I search 11 crystals of three elements for a minimum direct gap of 4.012 eV ± 0.100 eV, calculating one candidate after another with WC in PySCF. The crystal structures were relaxed beforehand with PBE. For guidance, here is the mean atomic mass of each candidate, known beforehand.

```
candidate         structure  mean atomic mass (u)
Ge2TeS                   Cm                  76.2
BaTiO3                 P4mm                  46.6
PbZrO3     cubic perovskite                  69.3
BaTiO3                 Amm2                  46.6
BaTiO3     cubic perovskite                  46.6
ZrSiO4                F-43m                  30.6
Pb3TeSe2               C2/m                 151.2
SnSiO4                F-43m                  35.1
CaHfO3     cubic perovskite                  53.3
GaAlN2                P-4m2                  31.2
SiSnC2               P6_3mc                  42.7
```

Earlier results for crystals of three elements show that those with a higher mean atomic mass mostly have a smaller minimum direct gap. I use this to guide the choice. I start with Pb3TeSe2, which gives 0.457 eV. The result is below the target. Next is CaHfO3, whose mean atomic mass is lower at 53.3 u. It gives 4.056 eV. That puts it within the tolerance of the target, so this is the crystal sought, found after two runs.